### Tuning the maximum zone-centre phonon frequency without LO shift of ZrO2 (fluorite) by pressure

Runs with PET-OMAD-S in UPET 0.3.1 are used to find the pressure at which ZrO2 (fluorite) reaches a maximum zone-centre phonon frequency without LO shift of 601.7 cm⁻¹. A deviation of up to 3.0 cm⁻¹ is accepted. Runs are possible only at 0, 4, 8, 12 and 16 GPa.

The first run, at 0 GPa, gives 561.2 cm⁻¹. The first run sat at the edge of the available settings. Its value came out too low. All remaining candidates lie on one side, and 8 GPa is next. It yields 588.1 cm⁻¹. By a linear estimate, the target lies at about 12.0 GPa. The next run is at 12 GPa, the nearest available setting. It yields 600.8 cm⁻¹. This result meets the target. The search stops after three runs.